We have 14 films with (11-20) faces. We want one whose electron affinity is 4.300 eV, give or take 0.060 eV. Candidates are calculated one by one with PBEsol in Quantum ESPRESSO.

The table shows the band gap for every candidate, taken from earlier calculations.

| candidate | crystal structure | film | band gap (eV) |
|---|---|---|---|
| AlGa3As3P(11-20) | R3m | 4.0 Å | 1.651 |
| AlB3N4(11-20) | P3m1 | 5.4 Å | 2.476 |
| AgHF2(11-20) | R-3m | 7.4 Å | 1.853 |
| GaBP2(11-20) | R3m | 7.1 Å | 0.740 |
| Ga3As2N(11-20) | P3m1 | 5.6 Å | 0.620 |
| Cd5TeS4(11-20) | R3m | 8.4 Å | 1.394 |
| GaBN2(11-20) | R3m | 7.2 Å | 1.808 |
| SrCa4S5(11-20) | R-3m | 8.1 Å | 2.229 |
| Mg2Zn2CdS5(11-20) | R3m | 7.9 Å | 2.467 |
| Ag2IBr(11-20) | R3m | 8.9 Å | 1.698 |
| ZnAlAsSe(11-20) | R3m | 8.0 Å | 1.733 |
| Mg3Hg2SeS4(11-20) | R3m | 8.2 Å | 1.539 |
| TaAgO3(11-20) | R-3c | 10.9 Å | 1.876 |
| La2ZnNiO6(11-20) | R-3 | 8.2 Å | 0.453 |

For films with (11-20) faces, earlier results link band gap and electron affinity. Where the band gap is larger, the electron affinity is mostly smaller. That steers the search.

Our first choice is AgHF2(11-20). The calculation gives 4.173 eV. Too low. The next candidate should have a smaller band gap. We take ZnAlAsSe(11-20) (1.733 eV), which gives 3.839 eV. Against the rule of thumb, ZnAlAsSe(11-20) takes us further from the target. The band gap is clearly not the only factor. We keep going. A smaller band gap should bring the value up. So we try Cd5TeS4(11-20), at 1.394 eV. The result is 4.264 eV. The search ends here. This crystal is the one.